Consider Cu4Cl2O (I4/mmm). Calculations with PBEsol in VASP 6.6.1 are used to find the pressure at which its volume per atom equals 14.33 Å³, to within 0.06 Å³. The setting cannot be varied freely here, because results can be obtained at 0, 3, 6 and 9 GPa and at no other values.

Our first run is made at 9 GPa, and it gives 13.07 Å³. At this stage the value is too low. It is known that pressure lowers the volume per atom, and so the setting 3 GPa should bring the value closer to the target. The run gives 13.77 Å³.

If the last two results are joined by a straight line, the target falls at about -1.8 GPa. We calculate at 0 GPa, the available setting nearest to it, and get 14.36 Å³. That is close enough to 14.33 Å³ to meet the tolerance, and the search is therefore finished.